## Screening crystals of four elements for a chosen band gap

Aim: find which of 12 crystals of four elements reaches a band gap of 6.2 eV, give or take 0.2 eV. Method PBEsol+D3(BJ), program SIESTA 5.4.2, one crystal at a time.

Earlier calculations give the following volume per atom for the candidates:

| candidate | structure | volume per atom (Å³) |
|---|---|---|
| Sr6SnPbO2 | Fm-3m | 25.622 |
| GaIn4SbAs4 | Imm2 | 27.897 |
| Zn4Te2SeS | P-42m | 24.173 |
| Cs2InBiF6 | Fm-3m | 21.752 |
| KLiBi2O6 | R3 | 13.700 |
| GaIn4Sb3As2 | Cm | 30.237 |
| H6CNF | R3m | 8.014 |
| ZnH2SO5 | P-1 | 9.232 |
| Zn6Cd2SeS7 | Cm | 20.691 |
| Mg2ZnCdO4 | Cm | 12.671 |
| AlInSbAs | P-4m2 | 28.092 |
| Zn3Pb3Te5S | P3m1 | 33.714 |

Among crystals of four elements, a larger volume per atom has mostly gone with a smaller band gap in earlier results, so I let the volume per atom guide my choice.

For AlInSbAs, the first candidate, the band gap is 0.2 eV. Too low. I switch to a smaller volume per atom, choosing H6CNF at 8.014 Å³: 6.3 eV. This is the crystal I was looking for, and the search ends after two runs.